**Search among crystals of three elements for a given band gap**

Which of 12 crystals of three elements has a band gap of 1.74 eV, within 0.10 eV? The band gap is calculated with HSE06@PBE in GPAW, one candidate at a time. Structures were relaxed beforehand with PBEsol. Already available for all candidates is the mean atomic mass:

| candidate | structure | mean atomic mass (u) |
|---|---|---|
| MgZn2S3 | Pmn2_1 | 41.87 |
| GeSnO4 | I-4m2 | 42.56 |
| Al4AsP3 | Pmm2 | 34.47 |
| Sr4PtO6 | R-3c | 58.32 |
| SnC5N8 | I-4 | 20.77 |
| ZrSi2O6 | C2 | 27.04 |
| YGaO3 | P3m1 | 41.33 |
| SrCa3O4 | C2/m | 33.98 |
| Sr4Sb2O | I4/mmm | 87.14 |
| Ga3As2P | Imm2 | 65.00 |
| KNaS | Pnma | 31.38 |
| Zn3CdSe4 | P3m1 | 78.05 |

Among crystals of three elements, a higher mean atomic mass has mostly gone with a smaller band gap in earlier results, and the choice follows this.

The first candidate is MgZn2S3. Its band gap comes out at 3.63 eV.

Too high. Next comes Ga3As2P, with a higher mean atomic mass of 65.00 u, giving 1.74 eV.

That matches the target of 1.74 eV, so this is the crystal sought. The search ends after two runs.